Calculations with PET-OMat-S in UPET are used to determine the pressure at which the lattice parameter c of ZrTi2NbSi4 (Pmm2) comes to 4.547 Å, within a tolerance of 0.010 Å. Runs can be made at 0, 2.5, 5 and 10 GPa, but not at values in between or beyond these.

A first calculation at 0 GPa returns 4.665 Å.

The result up to this point is too high. It is known that pressure usually shortens the lattice parameters, so the setting has to be shifted accordingly, and with 2.5 GPa the calculation gives 4.606 Å.

From the last two points, a straight line hits the target at about 5.0 GPa. Running at 5 GPa, as close as the settings allow, yields 4.546 Å.

With this result inside the tolerance, the search stops, having taken three runs in total.

To close this part, the table below summarizes every run in the sequence in which it was carried out.

```
pressure (GPa)  c (Å)
0               4.665
2.5             4.606
5               4.546
```